We want the pressure at which ZrAl3 (I4/mmm) has a lattice parameter a of 3.9708 Å, give or take 0.0040 Å. To find it we run r2SCAN calculations with GPAW. Keep in mind, though, that runs are possible at 0, 2.5, 5 and 7.5 GPa and nowhere in between.

First we try 0 GPa. That gives 3.9996 Å.

What we have so far is too high. Physics helps here: pressure usually shortens the lattice parameters. Following that, the next setting is 5 GPa, and it gives 3.9469 Å.

Drawing a straight line through the last two points puts the target near 2.7 GPa, so we go to 2.5 GPa, the closest available setting, and get 3.9721 Å.

That result is within the tolerance, and the search ends.